Which of 8 films that contain cadmium has an electron affinity of 5.087 eV, within 0.020 eV? The electron affinity is calculated with r2SCAN+D4 in VASP, one candidate at a time. Structural relaxation had been done earlier, with PBE. Earlier calculations provide the band gap for every candidate, as listed in the table.

```
candidate	crystal structure	film	band gap (eV)
Cd3Te2Se(010)	Imm2	20.6 Å	1.28
CdSe(110)	zinc blende	11.0 Å	1.59
Cd5Se2S3(11-20)	R-3m	4.0 Å	1.39
Cd2SeS(11-20)	P3m1	8.6 Å	2.08
MgCd2Te3(11-20)	P3m1	4.7 Å	2.62
CdO(110)	zinc blende	9.1 Å	0.78
HgCdSe2(11-20)	P3m1	6.6 Å	1.63
Cd2HgTe3(100)	I-4m2	4.7 Å	1.75
```

Since earlier results for films that contain cadmium show that those with a larger band gap mostly have a smaller electron affinity, the band gap of each candidate offered a guide to where its electron affinity would lie.

The search starts with CdSe(110), which gives an electron affinity of 4.390 eV.

The result is too low. Turning to a smaller band gap, the next candidate is CdO(110) (0.78 eV), which gives 5.091 eV.

This is the crystal sought, since its result meets the target of 5.087 eV.